### Finding a crystal with a given volume per atom among crystals that contain lithium

Here it is shown how one of 11 crystals that contain lithium can be found with a volume per atom within 0.30 Å³ of 14.51 Å³. Each calculation is made with LDA in VASP and covers a single candidate.

Before the search is started, the mean atomic mass is known for every candidate, as shown below.

```
candidate            mean atomic mass (u)
LiV2O5 (Cmcm)                        23.6
LiTaO3 (R3c)                         47.2
LiZnAuSn (F-43m)                     97.0
Li2S (antifluorite)                  15.3
Li2AgBi (Pm-3m)                      82.7
Li2TaNbO6 (P4/mmm)                   38.4
Li2Zn3Te4 (P-43m)                    80.0
LiAg (CsCl type)                     57.4
LiAg3 (I4/mmm)                       82.6
LiCrO2 (C2/m)                        22.7
LiAl3 (Cu3Au type)                   22.0
```

From earlier results it is known that, for crystals that contain lithium, the volume per atom is mostly larger when the mean atomic mass is higher. This rule, which is limited to crystals that contain lithium, is followed here.

To begin with, the volume per atom of Li2Zn3Te4 is calculated. It is 25.06 Å³.

The result lies above the target. For this reason Li2S is taken next, as its mean atomic mass is lower (15.3 u). A value of 14.42 Å³ is obtained.

The crystal that was sought has thus been found.